Finding the pressure at which ScAlGa2N4 (P-42m) reaches a chosen volume per atom

The task is to find the pressure at which ScAlGa2N4 (P-42m) has a volume per atom of 11.33 Å³, to within 0.04 Å³, using calculations with PBEsol in VASP 6.6.1. For this task, the runs have been set up at 0, 4, 8, 12 and 16 GPa and at no other settings.

At 0 GPa, where we start, the calculation gives 11.84 Å³. Since the value is too high and pressure lowers the volume per atom, there is no need to test settings on the other side. The next run, at 4 GPa, produces 11.58 Å³. The linear estimate based on the last two runs is about 7.8 GPa. Since 8 GPa is the nearest setting we have, we run there and find 11.35 Å³. The result is within the accepted tolerance, so we can stop.